The target is a density of states near the Fermi level of 0.436 states/eV per atom for WSi2 (I4/mmm), with a tolerance of 0.006 states/eV per atom. Runs with PBE in CP2K 2026.2 are made at different values of the thickness of a film with (101) faces until it is met. The atomic positions and cell shapes had been optimised with PBEsol in advance. Runs can be carried out at 5.9, 8.9, 11.9 and 14.8 Å, and at no other setting.

Starting at 5.9 Å, the calculation returns 0.639 states/eV per atom. The first run used an extreme setting, and its value was too high. Only settings on one side therefore remain. The next run uses 11.9 Å. It gives 0.418 states/eV per atom. One result at 5.9 Å and one at 11.9 Å lie on either side of the target. An intermediate run at 8.9 Å gives 0.432 states/eV per atom. With this value the target is reached within the tolerance. The search is complete.